Controlling the density of ZnS (zinc blende) by pressure

For ZnS (zinc blende), we seek the pressure at which the density comes to 4.21 g/cm³ within 0.01 g/cm³, using MACE-MPA-0 calculations in MACE. Calculations are available only at 0, 2, 4 and 6 GPa, so the answer must be chosen from these settings.

The first run, at 2 GPa, gives 4.11 g/cm³. It is known that pressure raises the density. The present value is too low, so the search moves to 6 GPa and obtains 4.30 g/cm³. From a linear estimate based on the last two runs, the target should lie near 4.1 GPa. The run at 4 GPa, the nearest available setting, gives 4.21 g/cm³. This agrees with the target of 4.21 g/cm³ within the tolerance, so the search ends after three runs.